This entry tracks a search for the strain along [100] under uniaxial stress that brings the band gap of NaMgF3 (Pnma) to 6.718 eV, within 0.008 eV, using PBEsol calculations in GPAW. Bear in mind that we can only look at 0, +1.5, +3 and +4.5 %, since those are the settings for which runs can be done here.

At 0 %, the starting point, the result is 6.887 eV. The first run sat at one end of the available settings and its value came out too high. That leaves only the settings on one side, so the next run uses +3 %, which gives 6.781 eV. From the last two runs, a linear estimate places the target at about +4.8 %. At +4.5 %, the closest available setting, the result is 6.717 eV. The search is finished: the result lies within the tolerance, reached in three runs.

All runs mentioned so far are collected in the following table, in the order they were carried out.

| strain (%) | band gap (eV) |
|---|---|
| 0 | 6.887 |
| 3 | 6.781 |
| 4.5 | 6.717 |